Screening crystals that contain indium by maximum zone-centre phonon frequency without LO shift

To find which of 11 crystals that contain indium has a maximum zone-centre phonon frequency without LO shift of 359 cm⁻¹, within 20 cm⁻¹, we run PBEsol calculations in VASP 6.6.1 on one candidate at a time.

Here is the volume per atom of each candidate, as found in earlier calculations.

```
candidate  structure  volume per atom (Å³)
InTlS2        I4/mcm                 24.76
AlIn4P5        I-4m2                 24.31
Li3In         I4/mmm                 17.91
ScGaIn2N4        R3m                 11.44
AlInO3           R32                 10.59
InTe       rock salt                 29.23
KInBrCl         P4mm                 28.09
In2CoCu       P4/mmm                 15.47
AlInB2N4       P-4m2                  8.97
Ga4In3Sb7        R3m                 31.19
Y2ScInN4        P2/m                 13.09
```

For crystals that contain indium, earlier results suggest that the maximum zone-centre phonon frequency without LO shift is mostly lower when the volume per atom is larger. We let this guide the search. Starting with ScGaIn2N4, we get a maximum zone-centre phonon frequency without LO shift of 604 cm⁻¹. This lies above the target. A crystal with a larger volume per atom comes next, namely Li3In (17.91 Å³), and the result is 367 cm⁻¹. This crystal meets the target within the tolerance, and the search ends after two runs.